SrO (rock salt): solving for the biaxial strain in the (001) plane at a wanted density

Calculations with rigid-ion Morse in LAMMPS 22 Jul 2025 were used to find the biaxial strain in the (001) plane at which the density of SrO (rock salt) is 5.14 g/cm³, within 0.01 g/cm³. There are no runs outside -3, -2, -1 and 0 %, so intermediate settings cannot be checked.

Starting at 0 % gives 5.05 g/cm³. Current result: too low. Stretching a crystal usually lowers its density, so the correction points one way, and -2 % is the next run. It gives 5.23 g/cm³. Fitting a line through the last two results puts the target near -1.0 %. I ran the nearest setting, -1 %: 5.14 g/cm³. The target was 5.14 g/cm³, and this result is within the tolerance, which ends the search.

The table below lists every run from this procedure in the order it was carried out.

| strain (%) | density (g/cm³) |
|---|---|
| 0 | 5.05 |
| -2 | 5.23 |
| -1 | 5.14 |